### Adjustment of pressure to reach the required band gap of SrZrO3 (cubic perovskite)

For SrZrO3 (cubic perovskite), the pressure was sought at which the band gap equalled 3.391 eV to within 0.005 eV. All runs used PBE in FLEUR MaX-R8.1. The available runs covered 0, 2.5, 5 and 7.5 GPa, and nothing in between or beyond.

Run one was done at 2.5 GPa and gave 3.355 eV. The first value was below the target. A probe at 0 GPa was made next and yielded 3.319 eV. A straight-line estimate through the last two results gave roughly 5.0 GPa. Rounded to the nearest available setting, 5 GPa, this yielded 3.388 eV. This was within the tolerance, and the search ended after three runs.